The question addressed here is the biaxial strain in the (001) plane needed for the basal-plane product of resistivity and mean free path of YS (rock salt) to reach 9.498 ×10⁻¹⁶ Ω m² within 0.040 ×10⁻¹⁶ Ω m². It is answered by PBEsol calculations run in the unnamed plane-wave code. Calculations are available only at -1.6, -0.8, +0.8 and +1.6 %.

The first run, at −1.6 %, gives 9.329 ×10⁻¹⁶ Ω m².

A value that is too low at the extreme setting of the range leaves only one direction open. The search continued with −0.8 % and obtained 9.498 ×10⁻¹⁶ Ω m². This meets the target 9.498 ×10⁻¹⁶ Ω m² within the tolerance, and no further run is needed.